# Crystals of 5 elements with a given volume per atom

This entry searches 15 crystals of 5 elements for a volume per atom of 29.0 Å³ within 0.8 Å³. Each candidate is calculated in turn with r2SCAN+D3(BJ) in VASP.

Each candidate with its known mean atomic mass:

| candidate | mean atomic mass (u) |
|---|---|
| GaIn3Te2SeS (P3m1) | 97.6 |
| TaNbTe2SeS (P3m1) | 106.7 |
| Au2C2SN2O (Pm) | 61.8 |
| K3NaTeSeO6 (P3) | 36.9 |
| Bi3Sb3Te3Se4S2 (P1) | 117.0 |
| Hf2Sn2TeSe4S3 (Pm) | 94.5 |
| Al7GaTe3Se3S2 (Pm) | 58.9 |
| HfPt2TeSe3S2 (Cm) | 110.8 |
| GaIn3Te2SeS (Cm) | 97.6 |
| Ga2In2Te2SeS (Cm) | 91.9 |
| W3MoTe2Se5S (Pm) | 110.8 |
| ZrHf2TeSe4S (Cm) | 102.6 |
| CuPbH12N2O6 (P-1) | 18.5 |
| PdH12C12N2Cl4 (P-1) | 14.0 |
| H2C6S2I2O (P-1) | 31.4 |

In earlier results for crystals of 5 elements, those whose mean atomic mass is higher mostly have a larger volume per atom. The selection follows this rule, restricted to crystals of 5 elements.

Starting with Al7GaTe3Se3S2, the calculated volume per atom is 26.3 Å³.

Too low: the search moves to a higher mean atomic mass, choosing Ga2In2Te2SeS (91.9 u). The result is 29.2 Å³.

This crystal is the one that was looked for. No further candidates are checked.